In2Co (Fddd): locating a target transverse strain as a function of strain along [001] under uniaxial stress

This search addresses the strain along [001] under uniaxial stress at which In2Co (Fddd) attains a transverse strain of -0.344 % (tolerance 0.040 %), using the unnamed code at the PBEsol level. No settings other than -1.5, -0.75, +0.75 and +1.5 % were available for the calculations.

The first run, at -0.75 %, gives 0.186 %.

The value obtained so far was too high. Since a crystal that is stretched in one direction usually shrinks across it, the search was moved to +1.5 %, where -0.352 % was obtained.

The target of -0.344 % is thus met within the tolerance, and no further runs were required.